Data for crystals that contain silicon: locating a given minimum direct gap

A minimum direct gap of 2.2 eV, to within 0.1 eV, is sought among 13 crystals that contain silicon. Each candidate in turn is calculated with PBE in CP2K. The following table lists the mean nearest-neighbour distance of the candidates, drawn from calculations carried out earlier.

| candidate | structure | mean nearest-neighbour distance (Å) |
|---|---|---|
| HfSiGeO6 | P2 | 1.7056 |
| La2Si2O7 | Fd-3m | 1.9823 |
| ZrSi2SnO8 | Pm | 1.8769 |
| SiGe3 | R3m | 2.4456 |
| Si4GeSnO12 | C2 | 1.6603 |
| Si5SnC6 | Cm | 1.9098 |
| HfSiGeS6 | P2 | 2.2017 |
| SiC5 | P3m1 | 1.5948 |
| ScGaSi2O7 | C2 | 1.7141 |
| Si2Ge | I-4m2 | 2.4005 |
| HfSi5Ge6 | C2 | 2.4505 |
| Si4SnC5 | I-4m2 | 1.9345 |
| MgSiO3 | R-3c | 1.7023 |

Previous work on crystals that contain silicon shows that a larger mean nearest-neighbour distance usually goes with a smaller minimum direct gap. Within crystals that contain silicon, this serves as a guide when choosing which candidate to calculate.

1. For Si2Ge, the first candidate, the minimum direct gap comes out at 0.6 eV.
2. Too low, so the search moves to a smaller mean nearest-neighbour distance. La2Si2O7, at 1.9823 Å, yields 3.6 eV.
3. The last two results, taken on a straight line, point to a mean nearest-neighbour distance of about 2.1775 Å. Of those still untried, HfSiGeS6 (2.2017 Å) lies closest, and it gives 1.4 eV.

Summary of the unsuccessful search: according to the rule used and the results to date, the required mean nearest-neighbour distance lies between 1.9823 Å and 2.2017 Å. No candidate left untried falls in that range. Closest value: 1.4 eV, obtained for HfSiGeS6.